For MnIn2O4 (spinel), the aim is to find the biaxial strain in the (001) plane at which the density comes to 6.157 g/cm³, within 0.008 g/cm³, using PBE calculations in the unnamed plane-wave code. Within this work, runs are possible at -1.5, -0.75, 0, +0.75 and +1.5 % and at no other settings.

With 0 % as the first setting, the result is 6.098 g/cm³. It is known that stretching a crystal usually lowers its density. With the present value too low, the next run therefore uses -1.5 %, which yields 6.179 g/cm³.

A straight line through the last two runs reaches the target at about -1.09 %. The nearest available setting is -0.75 %, and it gives 6.138 g/cm³. Between the neighbouring settings -1.5 % and -0.75 %, the results bracket the target of 6.157 g/cm³ without either falling inside the tolerance. The search therefore finds no suitable setting. Closest is -0.75 %, which gives 6.138 g/cm³, and a straight line between the two results meets the target at about -1.10 %.